Screening crystals of space group C2/c for a target formation energy

The formation energy is to be calculated, candidate by candidate, for 10 crystals of space group C2/c until one matches -2.68 eV/atom within 0.07 eV/atom. All runs use PBE in Quantum ESPRESSO. Previous calculations provide the following values of mean nearest-neighbour distance for the candidates:

| candidate | mean nearest-neighbour distance (Å) |
|---|---|
| HfSi2O6 | 1.674 |
| BaSe2 | 2.730 |
| NaLiAg2O2 | 2.112 |
| ScTaO4 | 1.955 |
| ScNbO4 | 1.937 |
| GeO2 | 1.753 |
| Li2TiO3 | 2.008 |
| LuTaO4 | 1.957 |
| Li2ZrO3 | 2.082 |
| MgZnO2 | 2.133 |

Among crystals of space group C2/c, previous calculations indicate that those with a larger mean nearest-neighbour distance tend to have a higher formation energy. The search uses this trend. Starting with LuTaO4, we obtain a formation energy of -3.28 eV/atom. To raise the result, the search moves to a larger mean nearest-neighbour distance with NaLiAg2O2 (2.112 Å), which gives -0.84 eV/atom. Drawing a straight line through the last two results suggests a mean nearest-neighbour distance near 1.995 Å. The nearest remaining candidate is Li2TiO3 (2.008 Å), giving -2.64 eV/atom. After three runs, this crystal is identified as the one sought.